Biaxial strain in the (0001) plane as a control on the in-plane stress of AlBiO3 (R3m)

I now ask what biaxial strain in the (0001) plane brings the in-plane stress of AlBiO3 (R3m) to −4.61 GPa, allowing a tolerance of 0.90 GPa. To find out, I carried out a series of PBEsol calculations in Quantum ESPRESSO. The available data are limited to the settings -2.4, -1.2, +1.2 and +2.4 %.

I started the search at +1.2 %, where the value comes out as 4.36 GPa.

It is known that more stretching needs more tensile stress. With the current value too high, this points me towards −2.4 %, where the result is −10.33 GPa.

The straight line through the previous two results meets the target near −1.0 %. I chose −1.2 % as the closest setting and obtained −4.88 GPa.

This meets the target of −4.61 GPa within the tolerance, which concludes the search.